The aim is to find the share of Si replaced by C at which the mean nearest-neighbour distance of Si3Ge5 (P-43m) reaches 2.10 Å, within 0.02 Å. Calculations with PBE in GPAW are used. Runs can be made at 0, 33.3, 66.7 and 100 % and at no other settings.

The run at 66.7 % comes first and gives 2.18 Å. Since the value is too high and one point gives no direction, 0 % is tried next, giving 2.44 Å. The last two runs, joined by a straight line, point to about 87 %. The nearest setting, 100 %, gives 2.11 Å. With the target of 2.10 Å met within tolerance, no further run is needed. The search took three runs.

The runs, listed in the order in which they were made:

| share replaced (%) | mean nearest-neighbour distance (Å) |
|---|---|
| 66.7 | 2.18 |
| 0 | 2.44 |
| 100 | 2.11 |